## On the share of Cl replaced by Br required for a prescribed formation energy of BeCl2 (Ibam)

Calculations with PBE+D3(BJ) in VASP are used to find the share of Cl replaced by Br at which the formation energy of BeCl2 (Ibam) is −1.18 eV/atom, within 0.02 eV/atom. Runs can be performed at 0, 25, 50, 75 and 100 % and at no other settings.

The search begins at 75 %, where the value is −1.25 eV/atom. The value falls short of the target. Since one run does not indicate the direction of change, a second calculation is made at 50 %. It gives −1.33 eV/atom.

A linear estimate from the last two runs gives about 97 %. Since 100 % is the nearest available setting, it is used next, yielding −1.18 eV/atom. The target, −1.18 eV/atom, is thus reached within the tolerance after three runs.